**Screening crystals of space group I4/mmm for a target volume per atom**

Among 10 crystals of space group I4/mmm, I looked for one with a volume per atom of 26.63 Å³ within 0.50 Å³, calculating the volume per atom with PBEsol in the unnamed code for one candidate at a time.

For all candidates the mean atomic mass is available beforehand. I list it in the following table.

```
candidate	mean atomic mass (u)
Nb	92.91
Cu3O2	44.53
Sb	121.76
AlNi3	50.77
CdF2	50.14
Ru	101.07
MgO2	18.77
ScAl3	31.48
BaAg2As2	100.58
Ti3O4	29.66
```

Among crystals of space group I4/mmm, a higher mean atomic mass has in earlier calculations mostly gone together with a larger volume per atom, and I relied on this to choose the next candidate.

My first calculation was for Nb, giving 17.85 Å³.

This is too low, so I turned to a crystal with a higher mean atomic mass: Sb, whose mean atomic mass is 121.76 u. It gave 26.32 Å³.

This matches the target of 26.63 Å³ within the tolerance, so the search ended here after two runs.